Among 10 crystals that contain tungsten, we look for one with a longitudinal speed of sound of 7.525 km/s, within 0.100 km/s. Each candidate is calculated in turn, using PET-OMat-S in UPET 0.3.1. We already have the mean atomic mass for all candidates. These values are listed here.

```
candidate  structure  mean atomic mass (u)
RuW           P4/mmm                 142.5
TaW2Mo         F-43m                 161.1
TiWN          Pmn2_1                  81.9
NbCo4W         P-6m2                  85.4
WMo2N3      P6_3/mmc                  69.6
RuWN          P4/nmm                  99.6
WMoSi4            P2                  65.4
TaNbWMo3        Cmm2                 124.3
ReW3            Immm                 184.4
Zr2WMo3N6       P3m1                  61.5
```

We choose with a rule drawn from earlier results for crystals that contain tungsten: a higher mean atomic mass mostly means a lower longitudinal speed of sound.

1. For the first candidate, TiWN, the calculation gives 6.194 km/s.
2. Since this falls short, we choose a candidate with a lower mean atomic mass, namely Zr2WMo3N6 (61.5 u). Its result is 7.624 km/s.

So this crystal is the answer, matching 7.525 km/s closely enough.